## Tuning the lattice parameter a of FeCoNi2 (R3m) by pressure

For FeCoNi2 (R3m), the question was at which pressure its lattice parameter a would equal 3.978 Å, to within 0.002 Å. Runs with PET-OMat-S in UPET 0.3.1 were made to answer it. Only the settings 0, 1.5, 3 and 6 GPa were available for the runs.

The search began at 0 GPa, which gave 3.989 Å.

The result up to this point had been too high. As pressure usually shortens the lattice parameters, 1.5 GPa lay on the side that should correct this, and it gave 3.979 Å.

The search was therefore finished, having reached 3.978 Å within the tolerance.